The task is to find, among 12 crystals that contain oxygen, one with an electronic permittivity of 3.796, to within 0.080. Each candidate needs its own r2SCAN calculation in the unnamed plane-wave code. For each candidate we already know the minimum direct gap from previous calculations, as the table shows.

| candidate | structure | minimum direct gap (eV) |
|---|---|---|
| MgZnO2 | Pmc2_1 | 2.7 |
| HfPbO3 | R3m | 3.5 |
| LuYIn2O6 | Imm2 | 2.8 |
| ThGeO4 | I4_1/amd | 4.9 |
| Ba3BPO3 | P6_3/mmc | 2.0 |
| Ba3SrO4 | Pm-3m | 2.5 |
| TiSiO4 | I-4m2 | 2.8 |
| NaYO2 | R-3m | 5.2 |
| CaSO4 | F-43m | 5.7 |
| AlCdNO | Pmc2_1 | 1.9 |
| Sr2LaNbO6 | Fm-3m | 3.6 |
| Zr2N2O | I4/mmm | 2.4 |

Past results for crystals that contain oxygen guide the search. In these crystals a larger minimum direct gap mostly means a lower electronic permittivity.

1. You start with NaYO2, which gives 3.349.
2. That is too low, so the next candidate has a smaller minimum direct gap: ThGeO4, with 4.9 eV. It gives 3.724.

That matches the target of 3.796, and the search ends after two runs.